This memo describes a search for the share of S replaced by Se at which HgS (Pnma) has a lattice parameter c of 4.3311 Å, with a tolerance of 0.0050 Å. The calculations use PET-OMat-S+D3(BJ) in UPET 0.3.1. Only the following settings can be evaluated: 0, 25, 50, 75 and 100 %.

The starting point is 75 %. The result there is 4.3172 Å.

Since the result falls short of the target and the direction is not yet known, a further run is made at 25 %, giving 4.2616 Å.

The result moved away from the target, so the direction is reversed. At 100 %, the value is 4.3336 Å.

The result agrees with the target of 4.3311 Å within the tolerance, so no further runs are needed.

Interpolated between the runs, the setting for exactly 4.3311 Å is about 96.2 %.